Calculations with LDA in GPAW 26.7.0 were run on one candidate at a time to find which of 13 films with (11-20) faces had an electron affinity of 3.560 eV, within 0.100 eV. For each candidate, band gap was available from earlier calculations and is shown here.

| candidate | crystal structure | film | band gap (eV) |
|---|---|---|---|
| AlInSbP(11-20) | R3m | 8.4 Å | 0.885 |
| Zn2AsBr(11-20) | R3m | 4.0 Å | 2.308 |
| K2ICl(11-20) | R-3m | 6.8 Å | 3.505 |
| Hg3TeS2(11-20) | P3m1 | 4.3 Å | 1.205 |
| NaYF4(11-20) | R-3m | 7.7 Å | 6.164 |
| CaZn2Sb2(11-20) | P-3m1 | 4.4 Å | 1.231 |
| ZnCdPF(11-20) | P-6m2 | 4.0 Å | 1.586 |
| GaInTe2(11-20) | R-3m | 4.2 Å | 0.393 |
| Si2GeSnC2(11-20) | P3m1 | 3.5 Å | 0.586 |
| AlIn2Sb3(11-20) | P3m1 | 9.0 Å | 0.695 |
| HfSiC2(11-20) | P3m1 | 10.0 Å | 1.328 |
| BeSnAs2(11-20) | R3m | 3.9 Å | 0.707 |
| BaSrCuBrO2(11-20) | R3m | 4.1 Å | 1.556 |

In earlier results for films with (11-20) faces, a smaller electron affinity was mostly found where the band gap was larger. This trend guided the search. AlInSbP(11-20) was calculated first and gave 4.273 eV. The result was above the target, so the next candidate had a larger band gap. This was ZnCdPF(11-20) (1.586 eV), which gave 4.248 eV. Since the last result exceeded the target, Zn2AsBr(11-20) was tried next, as its band gap of 2.308 eV was larger. It gave 3.627 eV. This crystal was accepted as the one sought, which ended the search.